Among 10 crystals of space group Imm2, I searched for one with an effective hole mass within 0.03 mₑ of 0.36 mₑ, calculating the candidates one at a time with r2SCAN in the unnamed plane-wave code.

The table below lists the band gap of each candidate, taken from earlier calculations.

| candidate | band gap (eV) |
|---|---|
| Al2Se2S | 2.745 |
| AlGaInAs3 | 0.965 |
| CdSiO3 | 2.269 |
| Al4GaP5 | 1.908 |
| Al3Sb2As | 1.351 |
| Ga3SbAsP | 0.683 |
| In5As2P3 | 0.568 |
| AlGaInP3 | 1.833 |
| ScGa2InS6 | 0.564 |
| Mg2ZnCd2S5 | 2.518 |

Among crystals of space group Imm2, earlier results show that those with a larger band gap mostly have a larger effective hole mass. I used this to guide the choice.

The first candidate is Mg2ZnCd2S5, and its effective hole mass comes out as 0.60 mₑ. Too high, so I looked for a smaller band gap and took Al4GaP5 (1.908 eV). The result is 0.34 mₑ. This crystal is the one I was looking for.